# Tuning the band gap of ZnCdO2 (Cm) by share of Zn replaced by Mg

At which share of Zn replaced by Mg does the band gap of ZnCdO2 (Cm) come to 0.78 eV, within 0.06 eV? We answer this with calculations using r2SCAN in GPAW 26.7.0. The settings available for the runs were 0, 25, 50, 75 and 100 %, and no others.

The search begins at 0 %, with a result of 0.36 eV.

With the first run at an extreme setting and its value too low, every remaining setting lies on one side of it. Of these, we take 25 % next, and it gives 0.65 eV.

That moved in the right direction, though not far enough. The next run is further on, at 75 %, with 1.19 eV.

With the target between the results at 25 % and 75 %, 50 % is the natural next choice. It gives 0.95 eV.

The search ends without a match. The target of 0.78 eV falls between the results for the neighbouring settings 25 % and 50 %, but both miss it by more than the tolerance. Of the two, 25 % comes closest with 0.65 eV, and a straight line between them meets the target at about 36 %.